The aim is a minimum direct gap of 5.02 eV (within 0.10 eV) among 10 crystals that contain tin. LDA calculations in CP2K 2026.2 treat one candidate at a time. Geometry relaxation had been carried out with PBEsol before these calculations. For every candidate, mean atomic mass is known in advance:

\begin{tabular}{lrr}
\hline
candidate & structure & mean atomic mass (u) \\
\hline
GeSn4Te4Se & R3m & 113.7 \\
TiSnPb2O6 & R3m & 67.7 \\
Si2Ge3Sn & I-4m2 & 65.5 \\
SiGeSnO6 & P1 & 35.0 \\
NaSnN & P6\_3mc & 51.9 \\
K2SnF6 & P-3m1 & 34.5 \\
MgHgGeSnO6 & R3 & 51.2 \\
MgSnO3 & R32 & 38.2 \\
ZnSnO3 & R-3 & 46.4 \\
MgSnO2 & P3m1 & 43.8 \\
\hline
\end{tabular}

Within crystals that contain tin, previous results link a higher mean atomic mass mostly to a smaller minimum direct gap. The next candidate is chosen with this in mind.

First in line is SiGeSnO6, with a minimum direct gap of 3.00 eV.

Next is K2SnF6, whose mean atomic mass of 34.5 u is lower. Its result is 5.02 eV.

The result matches the target of 5.02 eV, so this crystal is the one sought.